For Ti2Ag (I4/mmm), the strain along [110] under uniaxial stress was sought at which the volume per atom equals 16.12 Å³ to within 0.01 Å³, using VASP with LDA. The runs are restricted to the settings -1.5, 0, +1.5 and +3 %.

The search was started at 0 %, where a value of 16.00 Å³ was obtained. It is known that stretching a crystal usually gives it more volume. Because the current value is too low, +1.5 % was chosen next, and it yielded 16.06 Å³.

A linear estimate from the last two results places the target near +3.0 %. The closest available setting is +3 %, which gave 16.11 Å³. The required value of 16.12 Å³ is reproduced within the tolerance. No further settings were tried.

The runs are summarised below in chronological order.

| strain (%) | volume per atom (Å³) |
|---|---|
| 0 | 16.00 |
| 1.5 | 16.06 |
| 3 | 16.11 |